LuAuSn (half-Heusler): adjusting pressure to reach a given lattice parameter a

At what pressure does LuAuSn (half-Heusler) have a lattice parameter a of 6.5962 Å, to within 0.0050 Å? I find out with calculations in VASP, using PBE. I can only run calculations at the following settings: 0, 1, 2 and 3 GPa.

At 0 GPa the result is 6.6605 Å.

I next try 1 GPa, because the current value is too high and pressure usually shortens the lattice parameters. The run gives 6.6346 Å.

I keep going the same way, to 2 GPa, since the last step did not go far enough. It yields 6.6107 Å.

A linear estimate from the last two runs puts the target near 2.6 GPa. I run at 3 GPa, the closest available setting, and get 6.5877 Å.

Since the settings 2 GPa and 3 GPa are adjacent and bracket 6.5962 Å without either coming within the tolerance, no setting satisfies the target. I take 3 GPa, with 6.5877 Å, as the closest result. Linear interpolation between the two suggests about 2.6 GPa.